To find the crystal among 13 crystals of three elements whose maximum atomic spin moment is 3.8 μB, within 0.2 μB, the candidates were calculated one by one with VASP at the PBE+U level. Earlier calculations provide the volume per atom of all the candidates, and these values are collected in the following table.

```
candidate  structure  volume per atom (Å³)
Na6Cr7O14        R-3                  11.1
EuNi9Ge4      I4/mcm                  13.4
Gd2CoGe2        C2/m                  20.5
Gd6GaRu2        Immm                  26.2
Eu5B4P6       P4/mbm                  19.9
LiV8O13           P1                  11.8
Fe2Ag14O9        P-3                  15.1
LaNiO3          R-3c                  11.7
LiEuSb          Pnma                  27.0
Co2TeO6     P4_2/mnm                  10.7
GdNi5Ge     P6_3/mmc                  13.6
Ca3Cr2O7      Cmc2_1                  11.7
CrFeF5           P-1                  13.6
```

For crystals of three elements, earlier results indicate that a larger volume per atom usually goes together with a larger maximum atomic spin moment. This helped in deciding which candidate to try.

The first candidate is LaNiO3, whose maximum atomic spin moment comes out as 1.4 μB.

As this is too low, a crystal with a larger volume per atom was needed, so Eu5B4P6 (volume per atom of 19.9 Å³) came next and gave 6.7 μB.

A linear estimate from the last two results places the target near a volume per atom of 15.4 Å³. Among the candidates left, Fe2Ag14O9 is closest at 15.1 Å³, and its result is 4.2 μB.

The result is too high, which points to a smaller volume per atom. The next candidate is therefore CrFeF5, with a volume per atom of 13.6 Å³, and it gives 3.8 μB.

This is close enough to the target of 3.8 μB, so this crystal is the one that was sought, found after four runs.